What share of P replaced by Sb puts the mean nearest-neighbour distance of GaIn4P5 (Imm2) at 2.542 Å? Within 0.010 Å is good enough. We try settings one by one with PBEsol in VASP. We can't pick any setting we like. We can run at 0, 40, 60, 80 and 100 %, and only there.

At 100 %, the result is 2.754 Å. That's our starting point. The first run used the extreme setting. Its value came out too high. That leaves one direction. We try 60 % and get 2.565 Å. The value moved toward the target but stopped short. So we try 40 %, further along. It gives 2.540 Å. That does it. The value at 40 % is 2.540 Å, within range of 2.542 Å. Between the runs, an interpolation puts exactly 2.542 Å near 41.6 %.

The table below lists every run so far, in order.

| share replaced (%) | mean nearest-neighbour distance (Å) |
|---|---|
| 100 | 2.754 |
| 60 | 2.565 |
| 40 | 2.540 |